A target minimum direct gap among crystals of three elements

The aim is to find, among 16 crystals of three elements, one with a minimum direct gap of 3.43 eV, within 0.20 eV. Candidates are calculated one after another with AM05 in SIESTA 5.4.2. Before these calculations, the structures had been relaxed with PBEsol.

The mean atomic mass of every candidate is known beforehand:

| candidate | mean atomic mass (u) |
|---|---|
| Zr3Si3N8 (R3) | 33.6 |
| Zn7CdO8 (Amm2) | 43.6 |
| YAlO3 (Pnma) | 32.8 |
| W3MoO12 (P4) | 52.5 |
| Mg2SiO4 (spinel) | 20.1 |
| InHO2 (Pmn2_1) | 37.0 |
| AlGaO3 (R32) | 28.9 |
| LaAlO3 (P-3m1) | 42.8 |
| Rb2Pd3Se4 (Fddd) | 89.6 |
| TaNbO5 (Cm) | 50.6 |
| Ge2TeSe (R-3m) | 88.0 |
| HfTiO4 (Pmmn) | 48.4 |
| Si2SnO6 (C2) | 30.1 |
| LiInSe2 (I-42d) | 69.9 |
| Mg5Se2S3 (Cm) | 37.6 |
| GeSn2N4 (P2_1/m) | 52.3 |

For crystals of three elements, earlier results show that the minimum direct gap is mostly smaller where the mean atomic mass is higher. This helps in choosing which candidate to try.

TaNbO5 is calculated first. The result is 2.76 eV. Too low. The search moves to a lower mean atomic mass and takes LaAlO3 (42.8 u). Its result is 2.74 eV. The result for LaAlO3 moved away from the target, against the rule of thumb. So the mean atomic mass is not all that counts. The search goes on. Since the value is too low, Zr3Si3N8 is chosen next for its lower mean atomic mass, 33.6 u. It gives 2.38 eV. Contrary to the rule of thumb, Zr3Si3N8 takes the value away from the target. So the mean atomic mass does not settle everything. The search proceeds. Since the value is too low, AlGaO3 is chosen next for its lower mean atomic mass, 28.9 u. It gives 4.09 eV. Joining the last two results by a straight line suggests a mean atomic mass of about 30.7 u. Si2SnO6, at 30.1 u, is the nearest remaining candidate and gives 3.54 eV. This crystal is the one that was looked for, and the search ends after five runs.